For MgRuP2 (R3m), the pressure is varied until the change in volume per atom equals -4.7 % within 0.2 %. Each run uses PET-OMAD-S in UPET. Runs are possible only at the following settings: 1, 2, 3 and 4 GPa.

At 3 GPa, the first calculation yields -3.6 %.

The value is too high. With a single run the direction is unknown, so a second run follows at 4 GPa, giving -4.6 %. With this result inside the tolerance of the target, the search is complete.